A search of crystals that contain aluminium for a specified maximum zone-centre phonon frequency without LO shift

We screen 10 crystals that contain aluminium for a maximum zone-centre phonon frequency without LO shift of 309 cm⁻¹, allowing 20 cm⁻¹, with sequential PET-OMat-S calculations in UPET 0.3.1.

For each candidate, the volume per atom is known from earlier calculations, as the following table shows.

```
candidate,volume per atom (Å³)
Al2In3BN6 (P31m),12.31
Al5Ni2Cu2Ir (Cm),13.84
HfAlCu (half-Heusler),17.88
AlMoN2 (P6_3/mmc),9.46
MnAlRu6 (P4/mmm),13.62
Sc4AlIn2N7 (R3m),11.52
AlGa2InSb4 (Pm),31.70
ScAl2InN4 (Pm),12.72
VAlSiC (R3m),11.96
Zn2AlCuSe4 (I-42m),22.88
```

The choice of candidates follows a trend seen in earlier results for crystals that contain aluminium. In these, a larger volume per atom usually comes with a lower maximum zone-centre phonon frequency without LO shift. The first candidate is Al2In3BN6, whose maximum zone-centre phonon frequency without LO shift comes out at 898 cm⁻¹. Since the result is too high, the next candidate has a larger volume per atom. AlGa2InSb4 (31.70 Å³) gives 298 cm⁻¹. This crystal is therefore the one we look for, and the search ends.